### Tuning the maximum atomic spin moment of SrFeCO2 (P4/mmm) by strain along [001] under uniaxial stress

To find the strain along [001] under uniaxial stress at which SrFeCO2 (P4/mmm) had a maximum atomic spin moment of 2.858 μB, within 0.008 μB, a series of r2SCAN+rVV10 calculations was run in VASP 6.6.1. Prior to these calculations, PBE had been used to relax the crystal structures. The calculations were restricted to the settings -0.75, 0, +0.75 and +1.5 %, and no other values were accessible.

At 0 %, the first run gave 2.883 μB.
The value was too high. Since one run alone did not show which way to go, a second run followed at -0.75 %, giving 2.841 μB.
Although the target of 2.858 μB fell between the results for the neighbouring settings -0.75 % and 0 %, both missed it by more than the tolerance. The best of them was -0.75 %, which gave 2.841 μB. A linear estimate put the target at about -0.45 %.